We are looking among 11 crystals of space group P-43m for one with an effective hole mass of 0.31 mₑ, give or take 0.02 mₑ. Each candidate is calculated separately with PBEsol in ABINIT 10.8.3. Earlier calculations provide the minimum direct gap for every candidate, listed in the following table.

\begin{tabular}{lr}
\hline
candidate & minimum direct gap (eV) \\
\hline
MgZn3O4 & 1.314 \\
Mg4TeSe3 & 2.010 \\
Al4SbAs3 & 0.640 \\
InB3N4 & 3.373 \\
Be4TeSe3 & 1.850 \\
Si5Sn3 & 0.529 \\
Hf4CoIr3Sb4 & 1.204 \\
AlB3As4 & 0.771 \\
Al4AsP3 & 1.150 \\
SiSn3C4 & 1.711 \\
Zn4TeSe3 & 0.989 \\
\hline
\end{tabular}

In earlier results for crystals of space group P-43m, the effective hole mass was mostly larger where the minimum direct gap was larger. This tells us which candidate to try next.

We start with Mg4TeSe3: 0.46 mₑ. Above the target, so a smaller minimum direct gap is next: SiSn3C4 with 1.711 eV. Result: 0.52 mₑ. The result for SiSn3C4 moved away from the target, against the rule of thumb, so minimum direct gap is not all that counts. We continue. Since that is too high, we choose Zn4TeSe3, with a smaller minimum direct gap of 0.989 eV, and obtain 0.20 mₑ. The linear estimate from the last two results is a minimum direct gap of about 1.237 eV. Of those left, Hf4CoIr3Sb4 is nearest at 1.204 eV: 0.35 mₑ. A linear estimate through the last two points suggests a minimum direct gap near 1.147 eV. Al4AsP3, with 1.150 eV, is the nearest candidate left, and it gives 0.31 mₑ. The search stops with this crystal, since it is the one we were looking for.